We look for a crystal among 12 crystals of space group P3m1 whose Young's modulus is 109.47 GPa, to within 7.00 GPa. Each candidate is calculated in turn with LDA, using CP2K 2026.2. For each candidate, the volume per atom is already known from previous calculations. The values are:

```
candidate  volume per atom (Å³)
AlGa2SbP2                 22.38
Mg2HgSeS2                 24.32
ZnHgS2                    21.53
AlInSbAs                  27.90
ZnSnAsP                   22.91
SiSnC2                    12.61
GaIn2AsP2                 24.02
Al2GaNi2                  12.95
SnSeS                     23.02
Ga2InP3                   21.40
Sn4Se3S5                  22.76
Ga4TeSeS2                 23.52
```

For crystals of space group P3m1, previous results indicate that the Young's modulus is mostly lower where the volume per atom is larger. This trend is used to choose candidates.

A first calculation, for ZnHgS2, yields 63.79 GPa.

That is below the target, so we choose Ga2InP3, whose volume per atom of 21.40 Å³ is smaller. It gives 116.38 GPa.

The search is complete after two runs, with this crystal as the result.